**Locating a target minimum direct gap among crystals that contain silicon**

One at a time, candidates from 11 crystals that contain silicon are calculated with rSCAN in VASP until one shows a minimum direct gap of 1.86 eV, within 0.20 eV. All structures used here had first been relaxed with PBE. The following table gives the known mean atomic mass of every candidate.

| candidate | structure | mean atomic mass (u) |
|---|---|---|
| Al2SiO5 | Pnma | 20.3 |
| BaSi2 | Pnma | 64.5 |
| Si2GeN4 | P2_1/m | 26.4 |
| ZrPtSi | half-Heusler | 104.8 |
| BeSiN2 | I-42d | 16.3 |
| SiPbC2 | P3m1 | 64.8 |
| Si2GeO6 | C2 | 25.0 |
| RuSi | P2_13 | 64.6 |
| HfSi2PbO8 | I-4m2 | 47.5 |
| SiGeSnN4 | Pm | 39.4 |
| SiO2 | I-4 | 20.0 |

Earlier results for crystals that contain silicon show that those with a higher mean atomic mass mostly have a smaller minimum direct gap. This relation guides the choice among the candidates.

1. First, Si2GeN4 is calculated. Its minimum direct gap comes out as 4.16 eV.
2. The result is too high. The next candidate therefore has a higher mean atomic mass: HfSi2PbO8, at 47.5 u, which gives 1.40 eV.
3. The last two results, joined by a straight line, point to a mean atomic mass of about 44.0 u. The next candidate is SiGeSnN4, whose mean atomic mass of 39.4 u comes closest, and it gives 1.94 eV.

With 1.94 eV, SiGeSnN4 meets the target of 1.86 eV. The search took three runs.